**Crystals of space group Pm with a target density: a computational search**

We search 12 crystals of space group Pm for a density of 5.3 g/cm³, allowing a tolerance of 0.1 g/cm³. Each candidate is treated individually with the unnamed code at the rVV10 level.

The following table gives the known mean atomic mass for all candidates.

```
candidate    mean atomic mass (u)
NbMoSeS3                       61
Ga2TeSe                        87
GeSnTeSe                       99
ZrPtP2Br2                      85
Pb4S3O                        118
Pb4TeSeS2                     137
Zn3SnTeSe3                     85
Ge3SnTe2Se2                    94
VMo3Te2S6                      66
Ge7SnSe7S                      76
Sn4Te2SeS                     105
WMoTe4                        132
```

Within crystals of space group Pm, a higher mean atomic mass has mostly been found together with a higher density in previous results, and this observation informs which candidate is examined next. The initial candidate, NbMoSeS3, returns a density of 5.1 g/cm³. This result is too low, so a crystal with a higher mean atomic mass is chosen next: VMo3Te2S6, with a mean atomic mass of 66 u. It gives 5.3 g/cm³. With this result, the desired crystal has been found after two runs in total.